Search among crystals of three elements for a target Debye temperature

Candidates are taken from 16 crystals of three elements and calculated one by one with SIESTA at the LDA level, until one has a Debye temperature within 20.00 K of 529.86 K.

The table lists the volume per atom of every candidate, taken from earlier calculations.

```
candidate          volume per atom (Å³)
Al2NiRh (P4/mmm)                  12.16
AlInAs2 (P-4m2)                   25.08
BaLi2S2 (P-3m1)                   21.61
NbNiPt (Imm2)                     13.90
Zr3CN (R3c)                       14.36
CaSiGe (R3m)                      22.02
NaLi2Sb (P6_3mc)                  21.56
Li2AlPt (F-43m)                   13.11
ScAlN2 (P4/mmm)                    9.71
SnPbC2 (P-4m2)                    17.06
Sn2SbBr (P-6m2)                   30.33
SrPb3S4 (Pm-3m)                   25.54
ZnHgS2 (P6_3mc)                   21.95
NaCaP (P-62m)                     21.34
GaInSb2 (P3m1)                    31.05
LiCo2Si (Heusler)                  9.60
```

For crystals of three elements, earlier results indicate that the Debye temperature is mostly lower where the volume per atom is larger. Candidates are selected accordingly.

For BaLi2S2, the first candidate, the calculation gives 347.93 K. Too low. Next candidate with a smaller volume per atom: SnPbC2 (17.06 Å³), result 375.19 K. The result falls short of the target. The next choice, Al2NiRh, has a smaller volume per atom of 12.16 Å³ and gives 522.28 K. This is the crystal being searched for, and the search ends.